Our goal here: an isotopically pure lattice thermal conductivity at 300 K of 22.65 W/(m K) for HfNiSn (half-Heusler), within 0.40 W/(m K), by choosing the right pressure. All runs are done with PET-OMAD-S in UPET. Calculations are limited to this set: 0, 4, 8 and 12 GPa.

The first setting is 0 GPa, which gives 15.02 W/(m K). The first run used the setting at one end of the range, and its result was too low. That leaves only the settings on one side, so the next run uses 8 GPa, which gives 20.45 W/(m K). From the last two runs, a linear estimate puts the target at roughly 11.2 GPa. We run at 12 GPa, as close as we can get, and obtain 22.71 W/(m K). That is close enough to 22.65 W/(m K), and the search ends after three runs.

All runs from this page are collected below, in the order in which they were done.

| pressure (GPa) | lattice thermal conductivity at 300 K, single isotopes (W/(m K)) |
|---|---|
| 0 | 15.02 |
| 8 | 20.45 |
| 12 | 22.71 |